Sought is the biaxial strain in the (001) plane at which SiO2 (rutile) has a band gap of 5.0 eV, within 0.1 eV. Calculations with PBE in VASP are used. The settings available for runs are limited to -2.4, -1.2, 0, +1.2 and +2.4 %.

A first run is made at +2.4 %, giving 4.7 eV.

A result below the target was obtained at the very first setting, which lay at one end of the range. Only one direction was therefore left open, and 0 % was run next, giving 5.0 eV. This result lies within the tolerance of the target value, so no further runs were made.